## Finding the biaxial strain in the (001) plane at which Mn3SnC (Pm-3m) reaches a target volume per atom

To find the biaxial strain in the (001) plane that gives Mn3SnC (Pm-3m) a volume per atom of 12.16 Å³ (within 0.03 Å³), I ran a series of PBE calculations in GPAW 26.7.0. Only the following settings can be run: -2, -1, 0, +1 and +2 %.

Starting at 0 %, the calculation gives 11.82 Å³. So far the result is too low, and because stretching a crystal usually gives it more volume, the search moves to +2 %. That run gives 12.16 Å³. That falls within the tolerance around the target, which ends the search.